# Selecting among crystals of space group P6/mmm that contain carbon by formation energy

The aim is to find, among 8 crystals of space group P6/mmm that contain carbon, a crystal whose formation energy comes to -0.1266 eV/atom within 0.0090 eV/atom. The formation energy of one candidate at a time is calculated with PBE in VASP.

Earlier calculations supply the mean nearest-neighbour distance of the candidates, and the table below gathers these values.

```
candidate  mean nearest-neighbour distance (Å)
LiZnC12                                  1.699
MgC6                                     1.815
PbC6                                     1.800
NaPt3C                                   2.250
CdC6                                     1.829
ScZn3C2                                  2.336
RbC8                                     1.638
LiHgC12                                  1.701
```

For crystals of space group P6/mmm that contain carbon, earlier results show that the mean nearest-neighbour distance and the formation energy mostly rise together, with a larger mean nearest-neighbour distance usually meaning a higher formation energy. This pattern guided which candidates were tried. The search starts with PbC6, whose formation energy comes out at 0.0918 eV/atom. Being above the target, this calls for a smaller mean nearest-neighbour distance. The next candidate is therefore RbC8, whose mean nearest-neighbour distance of 1.638 Å leads to -0.1485 eV/atom. Drawing a straight line through the two most recent results places the target near a mean nearest-neighbour distance of 1.653 Å. The nearest remaining candidate is LiZnC12 (1.699 Å), which yields -0.0495 eV/atom. The search ended after three runs without a match. Taken together, the results so far and the rule that guided the search point to a crystal with a mean nearest-neighbour distance between 1.638 Å and 1.699 Å, but none of the untried candidates falls in that range. The closest result was that of RbC8, at -0.1485 eV/atom.